Objective: one of 13 crystals of four elements with a minimum direct gap of 0.64 eV, to within 0.10 eV. Method: N12 in VASP 6.6.1, one candidate per run. Previously calculated formation energies for all candidates are as follows.

| candidate | formation energy (eV/atom) |
|---|---|
| AlCd2AgSe4 (I-42m) | -0.519 |
| AlGaAu2O4 (R-3m) | -1.514 |
| Zr2TiGeO8 (I-4) | -2.907 |
| AlGaInAs3 (P3m1) | -0.251 |
| ZrTiZn2O6 (R3) | -2.442 |
| CdSnPbS3 (P3m1) | -0.384 |
| Zn2Sn2As3P (C2) | -0.164 |
| TiZn2GeO6 (R3) | -1.961 |
| Zr2SiGeO8 (I-4) | -2.859 |
| AlCd2AuSe4 (I-42m) | -0.448 |
| AlGaInN3 (P3m1) | -0.402 |
| KIn3P2Te2 (P-4m2) | -0.315 |
| Zn2Si2As3P (C2) | -0.197 |

Among crystals of four elements, previous calculations indicate that those with a higher formation energy mostly have a smaller minimum direct gap, which is used to select the next candidate.

The first candidate, Zn2Sn2As3P, gives a minimum direct gap of 0.23 eV. The last value lies below the target. Moving to a lower formation energy, AlCd2AgSe4 (-0.519 eV/atom) is calculated, and 0.89 eV is obtained. From a linear fit to the last two results, the target corresponds to a formation energy near -0.385 eV/atom. CdSnPbS3, at -0.384 eV/atom, is calculated next: 0.66 eV. This is the crystal that was sought, and the search ends.